We set out to find which strain along [001] under uniaxial stress gives AgF (rock salt) a volume per atom of 13.77 Å³, within 0.01 Å³, by calculating with LDA in VASP. Only certain settings are open to the calculations here, namely -2.4, -1.2, 0, +1.2 and +2.4 %.

The opening run is made at -1.2 % and returns 13.71 Å³. So far the value is too low. Since stretching a crystal usually gives it more volume, the next setting to try is +1.2 %, which gives 13.74 Å³.

If the last two results are joined by a straight line, the target lies at about +3.6 %. The nearest setting available, +2.4 %, gives 13.77 Å³. That is within the tolerance, so the search stops here.